The task for GaAlP2 (P-4m2) is to find the biaxial strain in the (001) plane that brings its volume per atom to 20.14 Å³, within 0.04 Å³, using WC calculations in SIESTA 5.4.2. Of all possible settings, only -2, -1, 0, +1 and +2 % can be used in a run.

The search starts at 0 %, which gives 20.60 Å³. Result too high at this point. It is known that stretching a crystal usually gives it more volume. Following that, -1 % was tried and gave 20.39 Å³. A straight line through the last two runs reaches the target near -2.2 %. The nearest available setting is -2 %, which gives 20.16 Å³. That meets the target: -2 % gives 20.16 Å³, after three runs in total.

All runs described above are listed below in the order they were made.

| strain (%) | volume per atom (Å³) |
|---|---|
| 0 | 20.60 |
| -1 | 20.39 |
| -2 | 20.16 |